Setting the uniaxial stress of BN (P6_3/mmc) by adjusting the strain along [11-20] under uniaxial stress

Using LDA in SIESTA, we look for the strain along [11-20] under uniaxial stress that brings the uniaxial stress of BN (P6_3/mmc) to 8.443 GPa, within 2.000 GPa. Only the settings -2, -1, +1 and +2 % are available for runs.

Starting at -2 %, the result is -18.015 GPa.

The value so far is too low. Since more stretching needs more tensile stress, the next run moves to +1 %, which gives 8.369 GPa. That is close enough to the target of 8.443 GPa, and the search stops after two runs.